**Searching films that contain oxygen for a wanted electron affinity**

Among 11 films that contain oxygen, which one reaches an electron affinity of 1.890 eV, within 0.100 eV? We calculate the electron affinity with HSE06@PBE in GPAW 26.7.0, candidate by candidate. The geometries come from an earlier relaxation with PBEsol. The band gap of every candidate is known from earlier calculations. Here they are.

\begin{tabular}{lrrr}
\hline
candidate & crystal structure & film & band gap (eV) \\
\hline
HfO2(101) & – & 9 Å, O at the surface & 6.2 \\
MgO(10-10) & P6\_3/mmc & 18.1 Å & 4.7 \\
Hf5S2O8(100) & – & 12 Å, S at the surface & 2.7 \\
CaO(001) & rock salt & 9.6 Å & 4.3 \\
LiInO2(100) & I4\_1/amd & 10.8 Å & 3.2 \\
ZnO(110) & zinc blende & 4.8 Å & 3.2 \\
SnO2(0001) & P3\_121 & 12.5 Å & 3.1 \\
Na3LiO2(111) & – & 13 Å, Li at the surface & 3.6 \\
YGaO3(001) & C2/m & 12.0 Å & 3.5 \\
Ge2N2O(010) & Cc & 5.4 Å & 3.9 \\
MgSiO3(100) & C2/m & 10.3 Å & 5.0 \\
\hline
\end{tabular}

Among films that contain oxygen, a larger band gap mostly goes with a smaller electron affinity. Earlier results show this. It guides which candidate to try next.

The search begins with HfO2(101), which gives 1.758 eV. We are below the target. We pick a crystal with a smaller band gap. That is MgO(10-10), with 4.7 eV, and it gives 1.831 eV. This is the crystal we were looking for. Its result matches the target, 1.890 eV.